Picking a crystal with a set minimum direct gap from crystals of two elements

Among 15 crystals of two elements, which one reaches a minimum direct gap of 2.1 eV, within 0.2 eV? Candidates are calculated one by one with HSE06 in VASP 6.6.1. The crystal structures had been relaxed with r2SCAN before these calculations.

For all candidates, the mean atomic mass is known beforehand:

| candidate | structure | mean atomic mass (u) |
|---|---|---|
| CO2 | P6_222 | 15 |
| Ga2Se3 | Cc | 75 |
| CaC2 | rutile | 21 |
| ZrO2 | P4_2/mnm | 41 |
| ZrSe2 | P4_2/nmc | 83 |
| Ga2Te5 | I4/m | 111 |
| BaSi2 | P4_332 | 64 |
| HgS | wurtzite | 116 |
| LaN | wurtzite | 76 |
| BeSe | rock salt | 44 |
| Si3Ge5 | Pm | 56 |
| Si3Ge | R3m | 39 |
| Cu3N | ReO3 type | 51 |
| MgTe | wurtzite | 76 |
| K3Sb | P6_3/mmc | 60 |

For crystals of two elements, earlier results suggest that a higher mean atomic mass usually comes with a smaller minimum direct gap, so the choice follows that trend.

I began with ZrO2 and got a minimum direct gap of 5.2 eV. With the last result too high, ZrSe2 follows (mean atomic mass 83 u, which is higher), and it gives 1.3 eV. Drawing a straight line through the last two points, the target sits near a mean atomic mass of 74 u. The closest remaining candidate is Ga2Se3 at 75 u, which gives 2.1 eV. Close enough: this is the crystal that was wanted.